ZnAlPS (R3m): electron affinity as controlled by thickness of a film with (11-20) faces

The aim is to find the thickness of a film with (11-20) faces at which ZnAlPS (R3m) has an electron affinity of 4.180 eV (tolerance 0.030 eV). Calculations were run with HSE06 in VASP. The available settings are limited to 5.7, 9.6, 13.4 and 17.2 Å.

Starting at 17.2 Å, the value obtained is 3.631 eV. An undershoot at the very first run, which used the outermost setting, leaves a single direction open. Moving one step in that direction, to 13.4 Å, gives 3.718 eV.

Still short of the target, though heading the right way. Continuing to 9.6 Å gives 3.756 eV. Moving further in the same direction, to 5.7 Å, gives 4.179 eV. This meets the target within the tolerance, and the search finished after four runs.